The question is at which shear strain between [100] and [001] the mean nearest-neighbour distance of Be2PtRu (P4/mmm) reaches 2.3700 Å, within 0.0010 Å, and PBEsol calculations in the unnamed code are used to find it. Runs are only possible at 0, +1.2, +2.4 and +3.6 %, so the answer has to come from one of those settings.

The first run, at +2.4 %, gives 2.3798 Å. The result lies above the target, and a second run at +1.2 % is needed to see which way the value moves. It comes out at 2.3888 Å. A straight line through the last two runs reaches the target at about +3.7 %. The nearest available setting is +3.6 %, which gives 2.3706 Å. That meets the target within the tolerance, so we can stop here.